# Search among crystals that contain oxygen for a target density

This entry searches 10 crystals that contain oxygen for a density of 7.54 g/cm³ within 0.10 g/cm³. Each candidate is calculated in turn with PBEsol in GPAW 26.7.0.

The mean atomic mass is already known for each candidate:

```
candidate   structure  mean atomic mass (u)
LaTiAlSnO6      F-43m                 42.85
CoPtO2           R-3m                 71.50
Ba2ZrMoO6       Fm-3m                 55.78
ZrHfTi2O8        Pmmm                 41.12
Mg2SnO4         I-42d                 33.05
SrTi2PbO6        Pmm2                 48.65
SrHfO3           P4mm                 62.82
In2O3            Ia-3                 55.53
ZrSi3O8          C2/m                 25.29
SiO2            I-4m2                 20.03
```

The candidates are crystals that contain oxygen. Earlier results for crystals that contain oxygen indicate that a higher mean atomic mass mostly comes with a higher density, and this guides which candidate is tried.

1. The first candidate is Mg2SnO4, with a density of 4.15 g/cm³.
2. The next candidate, Ba2ZrMoO6, has a higher mean atomic mass of 55.78 u and gives 6.74 g/cm³.
3. The last two results, joined by a straight line, point to a mean atomic mass of about 62.80 u. Of the remaining crystals, SrHfO3 (62.82 u) is nearest, with 7.47 g/cm³.

The value lies within the tolerance, so this crystal is the answer to the search.